# Choosing the biaxial strain in the (100) plane that gives Ti2SiGe (Pmmm) a target density

Problem: at which biaxial strain in the (100) plane does the density of Ti2SiGe (Pmmm) reach 5.422 g/cm³, within 0.010 g/cm³? We answer this with PBE calculations in VASP. Calculations are available only at the following settings: -2.4, -1.2, 0, +1.2 and +2.4 %.

Starting at 0 %, the calculation yields 5.281 g/cm³.

So far the result is too low. We know that stretching a crystal usually lowers its density. Following that, the next run uses -2.4 % and yields 5.417 g/cm³. That value lies close enough to the target of 5.422 g/cm³, and the search stops after two runs.